To find which of 11 films with (100) faces came to a minimum direct gap of 3.2 eV, within 0.1 eV, candidates were calculated singly in the unnamed plane-wave code with r2SCAN.

The mean nearest-neighbour distance of each candidate, known from earlier calculations, was as follows.

```
candidate         crystal structure    film  mean nearest-neighbour distance (Å)
Na3VO4(100)                   I-42m   7.5 Å                                 1.89
HfSnO4(100)                    Cmmm  10.2 Å                                 2.02
SnSiO4(100)                     I-4  13.1 Å                                 1.68
ZnAlNO(100)                  Pca2_1  13.7 Å                                 1.84
Sr5TeSe4(100)                  I4/m   5.0 Å                                 3.01
Cd3SeS2(100)                   Imm2   6.3 Å                                 2.51
CuSbS2(100)                    Pnma  12.0 Å                                 2.34
LaTaO4(100)                   I-4m2  10.0 Å                                 2.01
Al2Ga3Sb4As(100)               Imm2   6.4 Å                                 2.60
TeO2(100)                  P4_12_12   9.7 Å                                 1.86
Ca2PtO4(100)                   Pbam   8.6 Å                                 2.09
```

In earlier results for films with (100) faces, those with a larger mean nearest-neighbour distance tended to have a smaller minimum direct gap. Candidates were chosen with this in mind. First, ZnAlNO(100) was taken, giving a minimum direct gap of 2.2 eV. To raise the value, SnSiO4(100) was calculated next, its mean nearest-neighbour distance being 1.68 Å and thus smaller. The result was 3.2 eV. With this result the crystal sought was found, and no further candidates were calculated.